## Matching a required formation energy among crystals that contain indium

Which of 12 crystals that contain indium reaches a formation energy of -1.62 eV/atom, within 0.09 eV/atom? Candidates are calculated one after another with PBEsol in the unnamed code. The mean nearest-neighbour distance of each candidate is known from earlier calculations and is listed below.

```
candidate	structure	mean nearest-neighbour distance (Å)
In2SbP	R-3m	2.809
MnInO3	Pnma	2.014
Al5InAs6	P31m	2.466
LiInO	P-42m	1.993
ScGa2InO6	P-3m1	1.978
Mg4AlIn3	R-3m	3.048
BaMn2In2	I4/mmm	2.904
Sc4Al3InN8	P2/m	2.135
Sc5InO9	Cm	2.068
Ga3InTe4	I-42m	2.847
In7AsP6	Cm	2.550
In3As2P	Pmm2	2.587
```

Among crystals that contain indium, a larger mean nearest-neighbour distance has mostly gone with a higher formation energy in earlier results. The search uses this to choose candidates.

Starting with Mg4AlIn3, the calculated formation energy is -0.05 eV/atom. Al5InAs6 follows, chosen for its smaller mean nearest-neighbour distance of 2.466 Å. Result: -0.39 eV/atom. The value is too high. MnInO3, whose mean nearest-neighbour distance is smaller at 2.014 Å, gives -1.61 eV/atom. This is close enough to -1.62 eV/atom. The crystal sought has been found after three runs.